Which of 13 crystals of three elements has an effective electron mass of 0.26 mₑ, within 0.02 mₑ? To find out, the effective electron mass was calculated for one candidate after another with r2SCAN+D3(BJ) in GPAW 26.7.0. Prior to the calculations reported here, each structure was relaxed with PBE.

Values of the band gap from earlier calculations are available for all the candidates and are listed in the table.

<table>
<tr><th>candidate</th><th>band gap (eV)</th></tr>
<tr><td>Cs3RbF4 (Cmmm)</td><td>5.88</td></tr>
<tr><td>Na3SbS4 (P-42_1c)</td><td>2.30</td></tr>
<tr><td>KNaO (half-Heusler)</td><td>2.12</td></tr>
<tr><td>AlInO3 (R3c)</td><td>2.89</td></tr>
<tr><td>GaInP2 (P3m1)</td><td>1.00</td></tr>
<tr><td>GaP3O9 (Cc)</td><td>5.55</td></tr>
<tr><td>Mg4TeSe3 (P-43m)</td><td>2.67</td></tr>
<tr><td>GaAlP2 (P3m1)</td><td>1.91</td></tr>
<tr><td>SrCdF4 (P4/mmm)</td><td>4.57</td></tr>
<tr><td>Al2AsP (P3m1)</td><td>1.96</td></tr>
<tr><td>Ga6As5P (Cm)</td><td>0.89</td></tr>
<tr><td>Ga2AsP (P3m1)</td><td>1.09</td></tr>
<tr><td>Cu3AgCl4 (P-43m)</td><td>0.72</td></tr>
</table>

Earlier results for crystals of three elements show that those with a larger band gap mostly have a larger effective electron mass, and this was used to guide the choice of candidates. For the first candidate, AlInO3, the effective electron mass is 0.30 mₑ. As this is too high, a crystal with a smaller band gap was needed, and Mg4TeSe3, at 2.67 eV, gives 0.25 mₑ. This lies close enough to the target of 0.26 mₑ, so the search ended with this crystal after two runs.